# Search among crystals that contain germanium for a specified band gap

The question is which of 14 crystals that contain germanium has a band gap of 0.51 eV, within 0.10 eV. Candidates were calculated one after another with WC using GPAW. Before the present calculations, all structures had been relaxed using PBEsol.

The mean atomic mass of each candidate is already known and is listed below.

\begin{tabular}{lrr}
\hline
candidate & structure & mean atomic mass (u) \\
\hline
Fe6Si3GeSn2 & P-6m2 & 61 \\
Ti3GeC2 & P6\_3/mmc & 40 \\
SiGeN2O & P2\_1 & 29 \\
Ge2Sn2Te3Se & Cm & 106 \\
GeO2 & P6\_222 & 35 \\
V4Co4Si3Ge & P-43m & 50 \\
Li2GeO3 & Cmc2\_1 & 22 \\
SiGe3 & P-4m2 & 61 \\
Si2GeSnO8 & Imm2 & 31 \\
Si3Ge & R3m & 39 \\
Zn2SiGeN4 & Pc & 36 \\
TaMoSi2Ge2 & Cm & 80 \\
SiGe5N8 & I-4 & 36 \\
Pd2Pt2Si3Ge & Pm & 95 \\
\hline
\end{tabular}

The selection was guided by earlier results for crystals that contain germanium, in which a higher mean atomic mass is mostly accompanied by a smaller band gap.

The search was begun with SiGe5N8, for which 2.26 eV was obtained.

As the value exceeded the target, Fe6Si3GeSn2, whose mean atomic mass is higher at 61 u, was calculated next and gave 0.00 eV.

The two most recent results, joined by a straight line, point to a mean atomic mass of roughly 55 u. V4Co4Si3Ge, with 50 u, is the nearest remaining candidate, and its calculation gave 0.56 eV.

The search was accordingly concluded, this crystal being the one that was looked for.